## Finding the biaxial strain in the (0001) plane that gives CaHfAs2 (R-3m) the mean nearest-neighbour distance we want

Which biaxial strain in the (0001) plane gives CaHfAs2 (R-3m) a mean nearest-neighbour distance of 2.7806 Å, to within 0.0010 Å? We find out by calculating with rev-vdW-DF2 in CP2K 2026.2. Here the calculations cover -1, -0.5, 0, +0.5 and +1 % and no other settings.

We begin with 0 %, which gives 2.7912 Å.

Right now we are too high. Here the physics helps: stretching a crystal usually moves its atoms apart. That points us to -0.5 %, which gives 2.7861 Å.

We take a linear estimate through the last two runs: about -1.04 %. The nearest available setting, -1 %, gives 2.7809 Å.

That is within the tolerance, so we stop here after three runs.